**Finding a crystal with a given electron affinity among films that contain oxygen**

The task was to identify, among 14 films that contain oxygen, a crystal with an electron affinity of 5.14 eV ± 0.20 eV. I calculated candidates one by one using PBE+D3 in SIESTA 5.4.2. Structural relaxation was done separately, with PBE, before these runs. The table below gives the band gap of each candidate, taken from earlier calculations.

```
candidate       crystal structure                    film  band gap (eV)
In2Si2O7(110)                C2/m                  10.5 Å            2.0
Al2O3(10-11)                 R-3c                   4.0 Å            3.3
Si2SeO3(001)                    –  7 Å, Se at the surface            2.5
Mg2As2O7(110)                C2/m                   5.2 Å            3.1
CaLaAlO4(100)                I4mm                   7.5 Å            3.6
SiGeO4(110)                C222_1                  10.1 Å            3.8
AlInO3(010)                    Cc                   6.1 Å            2.0
Si2SO3(001)                     –   7 Å, S at the surface            3.0
GeSnO4(110)                I4_1md                   7.0 Å            1.6
NaLaSeO(11-20)                R3m                   4.0 Å            2.9
SiO2(110)                  C222_1                  13.2 Å            1.5
Mg4CdO5(010)                 Immm                   8.8 Å            2.2
CsClO4(001)                 F-43m                   4.0 Å            5.9
AlGaO3(11-20)                 R3c                   7.4 Å            2.1
```

Earlier results for films that contain oxygen show that those with a larger band gap mostly have a smaller electron affinity. I use this to guide the choice.

1. My first calculation was for SiGeO4(110). It gave 4.48 eV.
2. The result is below the target. Next came Al2O3(10-11), with a smaller band gap of 3.3 eV, which gave 3.76 eV.
3. Contrary to the rule of thumb, Al2O3(10-11) lies further from the target. The band gap is evidently not all that counts, and I went on with further candidates. To bring the value up, I picked Mg4CdO5(010), with a smaller band gap (2.2 eV), and got 2.69 eV.
4. For Mg4CdO5(010) the value moved the wrong way, so the band gap is only a rough guide. The search continued. Since the value falls short of the target, I took SiO2(110), whose band gap is smaller at 1.5 eV. The result was 5.01 eV.

With this result inside the tolerance, I have found the crystal, after four runs.